Adjusting pressure to reach a set elastic constant C11 for PbTiO3 (P4mm)

For PbTiO3 (P4mm), the pressure that gives an elastic constant C11 of 390.40 GPa, within 7.00 GPa, is sought here with PBEsol in Quantum ESPRESSO 7.5. Calculations can be carried out only at the following settings: 0, 4, 8 and 12 GPa.

Starting at 0 GPa, the result is 255.09 GPa. With the first run at the end of the available range and its result too low, all remaining candidates lie on one side. 4 GPa is tried next and gives 308.63 GPa. The last step went the right way but not far enough, so the next run is at 8 GPa, further on. It gives 350.57 GPa. A straight line through the last two runs reaches the target at about 11.8 GPa. The nearest available setting is 12 GPa, which gives 388.77 GPa. This is within the tolerance of the target, and the search ends.